## Candidate search for a specified transverse speed of sound among crystals of space group R-3m

Among 10 crystals of space group R-3m, a crystal with a transverse speed of sound of 3.911 km/s, within 0.080 km/s, was sought. Candidates were calculated one after another using PET-OMat-S in UPET. Each candidate is listed below with its mean atomic mass, which was known before the search.

| candidate | mean atomic mass (u) |
|---|---|
| YAlN2 | 36.0 |
| Cu4GeTe5 | 96.5 |
| Nb2Cr3Mo | 73.0 |
| GeSn5N8 | 55.6 |
| TiMoSi2 | 50.0 |
| Ta2Mo3 | 129.9 |
| K4BeSb2 | 58.4 |
| YTlSe2 | 112.8 |
| HfNbSi2 | 81.9 |
| Ti5Co | 49.7 |

The choice was guided by earlier results for crystals of space group R-3m: in most of them, a higher mean atomic mass came with a lower transverse speed of sound.

1. The first calculation, for Ta2Mo3, gave 2.615 km/s.
2. Being too low, the value called for a crystal with a lower mean atomic mass. HfNbSi2, at 81.9 u, was chosen and gave 2.293 km/s.
3. HfNbSi2 went against the expected trend, moving the result away from the target. Since mean atomic mass did not account for this alone, the search continued. Being too low, the value called for a crystal with a lower mean atomic mass. YAlN2, at 36.0 u, was chosen and gave 3.939 km/s.

Its result lay close enough to the target of 3.911 km/s, so this was the crystal that was looked for.